For IrO2 (rutile), I determine with PBEsol calculations in the unnamed plane-wave code the biaxial strain in the (001) plane at which the phonon-limited resistivity at 300 K comes to 9.55 μΩ cm within 0.08 μΩ cm. The settings available to me were 0, +0.8, +1.6 and +2.4 %, and I have no results in between.

The initial run at 0 % gives a value of 7.98 μΩ cm.

I began at an extreme of the setting range and obtained a value below the target. That left settings on one side only, and I continued with +0.8 %, which yielded 8.41 μΩ cm.

The last two runs, joined by a straight line, put the target at roughly +2.92 %. At +2.4 %, the nearest available setting, I find 9.50 μΩ cm.

The result agrees with 9.55 μΩ cm within the tolerance, which concluded the search. In total I made three runs.